Screening crystals that contain boron for a given band gap

Target: a band gap of 3.39 eV, within 0.10 eV. Candidates: 11 crystals that contain boron. Each is calculated in turn with r2SCAN+rVV10 in VASP. Geometries were not relaxed here. They were taken from a relaxation with rev-vdW-DF2. The table lists the mean atomic mass of all candidates, known beforehand.

\begin{tabular}{lr}
\hline
candidate & mean atomic mass (u) \\
\hline
AlB2N3 (C2/m) & 15 \\
In2B4P3N3 (P3m1) & 34 \\
AgAuB2C2 (P-3m1) & 58 \\
BSbN2 (P-3m1) & 40 \\
AlB2N3 (Fmm2) & 15 \\
Al2BN3 (Amm2) & 18 \\
InB2N3 (P6\_3/mcm) & 30 \\
Al3B3PN5 (Amm2) & 18 \\
GaB3As2N2 (Pmm2) & 35 \\
SnB4C2 (R3m) & 27 \\
AlB2N3 (P6\_3/mcm) & 15 \\
\hline
\end{tabular}

For crystals that contain boron, earlier results indicate that the band gap is mostly smaller where the mean atomic mass is higher. The search uses this to decide which candidate to try.

InB2N3 is calculated first. It gives 2.65 eV. This is too low. The next candidate is SnB4C2, whose mean atomic mass is lower, at 27 u. It gives 0.00 eV. For SnB4C2, the value moved the wrong way. The mean atomic mass is not the only factor. The search goes on. A lower mean atomic mass should bring the value up, so AlB2N3 (C2/m) is chosen, with 15 u. Its result is 3.37 eV. That matches 3.39 eV. Search done after three runs.